To determine the pressure at which GaN (wurtzite) attains a lattice parameter c of 5.1348 Å, within 0.0050 Å, a series of LDA calculations was carried out in CP2K. Only the settings 0, 3, 6 and 9 GPa can be examined, as the runs are restricted to these values.

At 0 GPa, the initial run yields 5.1677 Å. Because pressure usually shortens the lattice parameters, a result that is too high points to the side of the range where 3 GPa lies, and the run at that setting gave 5.1432 Å. Since the change was in the right direction but too small, a run at 6 GPa follows, which gives 5.1197 Å. Although the target of 5.1348 Å lies between the values obtained at the neighbouring settings 3 GPa and 6 GPa, neither value is within the tolerance, so the search found no setting. The nearest result, 5.1432 Å, belongs to 3 GPa, and interpolating along a straight line gives about 4.1 GPa as the point where the target would be reached.